We look for a minimum direct gap of 2.79 eV, within 0.10 eV, among 10 films with (110) faces that contain oxygen. Each candidate is calculated separately. The method is PBEsol, the unnamed program.

The table shows the mean nearest-neighbour distance for each candidate. These values come from earlier calculations.

\begin{tabular}{lrrr}
\hline
candidate & crystal structure & film & mean nearest-neighbour distance (Å) \\
\hline
Th5Si5S4O16(110) & – & 13 Å, S at the surface & 1.8294 \\
SnSiO4(110) & C222\_1 & 10.2 Å & 1.6949 \\
SnPbO3(110) & Cmcm & 6.2 Å & 2.0737 \\
ZnMoO4(110) & P2/c & 7.2 Å & 1.8052 \\
WSiO4(110) & I4\_1md & 8.7 Å & 1.7379 \\
Ba2Sn3O8(110) & C2/m & 5.7 Å & 2.1118 \\
Ba3ZnN2O(110) & P4/mmm & 14.4 Å & 2.2509 \\
Ba4P2O(110) & Cmce & 6.5 Å & 2.7213 \\
ZnO(110) & P4\_2/mnm & 5.9 Å & 1.8696 \\
BeO(110) & P4\_2/mnm & 8.2 Å & 1.5732 \\
\hline
\end{tabular}

Earlier results for films with (110) faces that contain oxygen show a pattern. Those with a larger mean nearest-neighbour distance mostly have a smaller minimum direct gap. We use this to choose the next candidate.

We begin with Th5Si5S4O16(110) and obtain 2.08 eV. This lies below the target. So we move to a smaller mean nearest-neighbour distance. SnSiO4(110) has 1.6949 Å and gives 2.76 eV. This is the crystal we want. It took two runs to find it.